# A target density among crystals that contain sodium

The task is to find which of 10 crystals that contain sodium has a density of 2.280 g/cm³, give or take 0.100 g/cm³. Each candidate is calculated in turn with PBE, using VASP 6.6.1. The mean atomic mass of every candidate is already known and is listed in the table below.

```json
[
  {"candidate": "NaSb2 (R-3m)", "mean atomic mass (u)": 88.8},
  {"candidate": "NaLaMnMoO6 (P2_1)", "mean atomic mass (u)": 40.9},
  {"candidate": "NaH2 (Cmcm)", "mean atomic mass (u)": 8.3},
  {"candidate": "NaHgSe3 (cubic perovskite)", "mean atomic mass (u)": 92.1},
  {"candidate": "NaMgBr3 (cubic perovskite)", "mean atomic mass (u)": 57.4},
  {"candidate": "NaTe2 (C2/m)", "mean atomic mass (u)": 92.7},
  {"candidate": "NaAl5O2 (P-3m1)", "mean atomic mass (u)": 23.7},
  {"candidate": "Na4Y3N (Pm-3m)", "mean atomic mass (u)": 46.6},
  {"candidate": "Na7W (Fm-3m)", "mean atomic mass (u)": 43.1},
  {"candidate": "NaB2 (P6/mmm)", "mean atomic mass (u)": 14.9}
]
```

Among crystals that contain sodium, a higher mean atomic mass has mostly gone together with a higher density in earlier results, and the search makes use of this.

The calculation for NaAl5O2, the first candidate, gives 2.937 g/cm³. To bring the value down toward the target, we take NaH2, with a lower mean atomic mass of 8.3 u. Its result is 0.763 g/cm³. A linear estimate from the two latest results suggests a mean atomic mass of roughly 19.0 u. Among those not yet tried, NaB2 is nearest, with 14.9 u. Its result is 2.151 g/cm³. So the search ends without finding the crystal it was looking for. Taken together, the earlier results and the search rule narrow the mean atomic mass down to between 14.9 u and 23.7 u, a window that none of the remaining candidates enters. The nearest approach to the target of 2.280 g/cm³ was made by NaB2, with 2.151 g/cm³.